We ask at which pressure the lattice parameter c of WSnO5 (I4mm) reaches 8.9539 Å, within 0.0500 Å, and answer with PBE calculations in VASP 6.6.1. The answer has to come from a fixed set of settings, because runs are possible only at 0, 3, 6 and 12 GPa.

At 0 GPa, our first run yields 9.3784 Å. The last value is too high, and pressure usually shortens the lattice parameters. So we step to 3 GPa, where the calculation returns 9.1769 Å. The last two runs, joined by a straight line, put the target at about 6.3 GPa. We take 6 GPa as the nearest setting and find 8.9647 Å. The result matches 8.9539 Å within the tolerance, which ends the search.